Which pressure brings the mean nearest-neighbour distance of WMoS4 (P-6m2) to 2.399 Å, within 0.001 Å? MACE-MPA-0+D3(BJ) calculations in MACE are made at several settings to find out. Runs are available only at 0, 2, 4 and 6 GPa.

The run at 0 GPa comes first and gives 2.409 Å.
So far the value was too high. The next setting, 4 GPa, lies on the side indicated by the fact that pressure usually brings the atoms closer together. Its result was 2.399 Å.
The value is close enough to the target, so no further run is needed. The search took two runs.